The task is to find, among 13 films that contain tellurium, a crystal with an ionisation energy of 5.661 eV, to within 0.040 eV. Each candidate is calculated separately with PBEsol in GPAW. A different method, LDA, was used to relax the structures first.

Earlier calculations give the band gap of each candidate. The table below lists these values.

| candidate | crystal structure | film | band gap (eV) |
|---|---|---|---|
| CdTe(110) | zinc blende | 4.5 Å | 2.00 |
| MnCdTe2(11-20) | P-3m1 | 4.1 Å | 0.46 |
| Sb4Te3S3(010) | C2/m | 8.2 Å | 0.76 |
| ZnHg2Te3(010) | – | 13 Å, Te at the surface | 0.72 |
| Cd2TeSe(11-20) | P3m1 | 4.4 Å | 2.22 |
| ZnHg2Te2Se(010) | – | 13 Å, Se at the surface | 0.50 |
| Cd2TeS(11-20) | P3m1 | 6.5 Å | 1.80 |
| ZnCd2Te2Se(010) | Imm2 | 4.3 Å | 1.53 |
| Cs2TeCl6(111) | Fm-3m | 17.4 Å | 2.38 |
| YBiTeO2(100) | I4mm | 7.8 Å | 1.29 |
| CdPbTeSe(11-20) | R3m | 8.5 Å | 0.91 |
| InCuTe2(110) | I-42d | 4.3 Å | 0.96 |
| ZnHg2Te2S(010) | – | 13 Å, S at the surface | 0.31 |

We can make use of earlier results for films that contain tellurium. In those, the band gap and the ionisation energy mostly rise together, so a larger band gap points to a higher ionisation energy.

We start the search with ZnHg2Te2Se(010) and obtain 5.013 eV. The result falls short of the target. So we look for a larger band gap and take YBiTeO2(100), with 1.29 eV. Its result is 3.975 eV. For YBiTeO2(100) the value went the wrong way, although the rule of thumb said otherwise. The band gap alone does not decide the outcome, and we continue. We are below the target, so the next crystal should have a larger band gap. Cs2TeCl6(111) fits, with 2.38 eV, and gives 6.133 eV. From the last two points, a straight line gives a band gap of about 2.14 eV for the target. We pick Cd2TeSe(11-20), whose band gap of 2.22 eV is nearest, and obtain 5.667 eV. This crystal meets the target of 5.661 eV. The search took four runs.